Using PBEsol in VASP, we search for the biaxial strain in the (0001) plane that brings the strain normal to the plane of GaIn5As5P (P3m1) to 0.39 %, accepting any result within 0.10 %. We can run the calculation at -1.5, -0.75, +0.75 and +1.5 %, but not at settings between these values.

At +1.5 %, the starting point, the result is -1.00 %. Our current value was too low. Physics helps here: a crystal that is stretched in a plane usually gets thinner across it. That fixes the side of the next setting, +0.75 %, and the run there gave -0.44 %. From a linear estimate through the last two points, the target lies near -0.36 %. We ran the closest available setting, -0.75 %, and obtained 0.45 %. That meets the target of 0.39 % within the tolerance, which ends the search after three runs.